**Finding the biaxial strain in the (0001) plane that gives MgZn2O3 (P3m1) the wanted volume per atom**

The task is to find out at which biaxial strain in the (0001) plane the volume per atom of MgZn2O3 (P3m1) equals 12.213 Å³, within 0.020 Å³, using calculations with PBE+D3(BJ) in GPAW. One practical point before we go on: calculations can be done only at -0.75, 0, +0.75 and +1.5 %.

The first run, at 0 %, gives 12.004 Å³. Our result is too low, so we need to move the setting. We know that stretching a crystal usually gives it more volume. That points us to +0.75 %, which gives 12.114 Å³.

With a straight line through the two latest results, we expect the target near +1.42 %. The nearest setting we have is +1.5 %, and there we get 12.224 Å³. Good, that lies within the tolerance of the target value. The search ends here.

Here are all the runs from this walkthrough, shown in the order we ran them.

| strain (%) | volume per atom (Å³) |
|---|---|
| 0 | 12.004 |
| 0.75 | 12.114 |
| 1.5 | 12.224 |